# Setting the volume per atom of Co3NiC2 (Pm) by biaxial strain in the (001) plane

Target: a volume per atom of 8.88 Å³ for Co3NiC2 (Pm), to within 0.02 Å³, by varying the biaxial strain in the (001) plane. Calculations were done with PBEsol in VASP 6.6.1. We can carry out calculations at -2.4, -1.2, 0, +1.2 and +2.4 %, and at no other settings.

The first run, at +1.2 %, gives 8.98 Å³.

The value so far is too high. Since stretching a crystal usually gives it more volume, the next run uses 0 %, which gives 8.89 Å³.

That meets the tolerance, and the search finishes after two runs.